Target: volume per atom = 14.959 Å³ ± 0.500 Å³. Candidates: 13 crystals of space group Pmm2. Method: PBE in VASP 6.6.1, one candidate per run. The following table gives the known mean atomic mass of all candidates.

```
candidate      mean atomic mass (u)
Ni3Pd3Sn2                     91.59
AlIn3SbN3                     66.90
HfTiPb2Se6                   111.46
Y2Mn3CuGe4                    69.67
NbGe2Sn                       89.22
Sr2NbSbO6                     48.59
SrHf2PbO6                     74.78
Al5Cu3                        40.69
TaVO5                         44.56
ZrHf2Ti4NbSi8                 59.83
AlInAsP                       61.92
GaTlAsP                       95.00
KZr2BiO6                      52.65
```

In earlier results for crystals of space group Pmm2, the volume per atom mostly rises with the mean atomic mass: a higher mean atomic mass goes with a larger volume per atom. The candidates are chosen accordingly. AlIn3SbN3 is calculated first. Its volume per atom is 18.549 Å³. Since the value lies above the target, KZr2BiO6 is chosen for its lower mean atomic mass of 52.65 u. It yields 14.827 Å³. This crystal is the one sought, and the search ends after two runs.